## Finding a crystal with the wanted density among crystals that contain scandium

This page follows a search among 12 crystals that contain scandium for a density of 5.39 g/cm³, within 0.20 g/cm³. Each candidate gets its own MACE-MPA-0 calculation in MACE. We start from the mean atomic mass, already known for all candidates:

```
candidate,mean atomic mass (u)
GdScO3 (P-3m1),50.04
Sc8Te3SO8 (P4/mmm),45.12
LuSc2BiO6 (P4/mmm),56.99
ScNiPt4 (Cmmm),147.33
MgScNO (P4/mmm),24.82
ScGa2Au (Heusler),95.34
Sc3AlN4 (P-43m),27.23
NaScSn2O6 (I-42m),40.14
ScAlGaN3 (P3m1),30.61
Sc3AlN4 (Imm2),27.23
Sc2InN3 (Immm),41.13
ScTaGeO (P-6m2),78.63
```

The choice of candidates follows earlier results for crystals that contain scandium, in which those with a higher mean atomic mass mostly show a higher density. We start with LuSc2BiO6, which gives 7.21 g/cm³. Too high, so we pick NaScSn2O6, with a lower mean atomic mass of 40.14 u, and get 5.33 g/cm³. The search therefore ends with this crystal as the one we are looking for.